Determination of the pressure at which HfSn3F10 (Pmmm) attains a specified minimum direct gap

At which pressure does the minimum direct gap of HfSn3F10 (Pmmm) come to 4.09 eV, to within 0.01 eV? This is answered here by PBE0@PBE calculations using GPAW. Structural relaxation was carried out in advance with PBE. Runs are limited to the following settings: 0, 3, 6, 9 and 12 GPa.

Starting at 0 GPa, the calculation yields 4.20 eV.

The first run was made at an extreme of the available settings, and the value obtained was too high. Only the settings on one side therefore remain, and 6 GPa is taken next. It gives 4.09 eV. Agreement with the target within the tolerance is reached, and the search is closed, two runs having been made.